## Pressure as a means to set the volume per atom of Si5SnC6 (P3m1)

The question is at which pressure the volume per atom of Si5SnC6 (P3m1) reaches 11.06 Å³, within 0.02 Å³. Calculations with r2SCAN in the unnamed code answer it. The calculations cover only the settings 0, 1.5, 3, 4.5 and 6 GPa.

The first run, at 0 GPa, gives 11.23 Å³. The result so far is too high. Since pressure lowers the volume per atom, the next setting is 3 GPa. It gives 11.07 Å³. This lies close enough to the target of 11.06 Å³. The search stops after two runs.